**Which strain along [001] under uniaxial stress gives BaTiO3 (Amm2) the wanted density**

The aim is to find the strain along [001] under uniaxial stress at which BaTiO3 (Amm2) has a density of 6.244 g/cm³, to within 0.006 g/cm³. Calculations use LDA in SIESTA 5.4.2. The setting can take the values -1.5, -0.75, 0, +0.75 and +1.5 %, and runs at intermediate settings are not possible.

At 0 %, the first result is 6.275 g/cm³. The value so far is too high. Since stretching a crystal usually lowers its density, the next run moves to +0.75 %. It gives 6.245 g/cm³. The result is close enough to 6.244 g/cm³, and no further runs are needed.